This search looked for the biaxial strain in the (001) plane at which CoCuTe4 (P2_1/c) had a density of 7.99 g/cm³, within 0.03 g/cm³. All runs used PBEsol in VASP 6.6.1. The available settings were -1.5, 0, +1.5 and +3 %, and no runs were made at other values.

The first run, at −1.5 %, gave 8.34 g/cm³. The next setting followed from physics: stretching a crystal usually lowers its density. As the value was too high, we ran 0 %, which gave 8.17 g/cm³. The last two runs, joined by a straight line, pointed to about +1.6 %. The next run was therefore made at +1.5 %, the nearest available setting, and gave 8.00 g/cm³. With 8.00 g/cm³ at +1.5 %, the target of 7.99 g/cm³ was met, after three runs.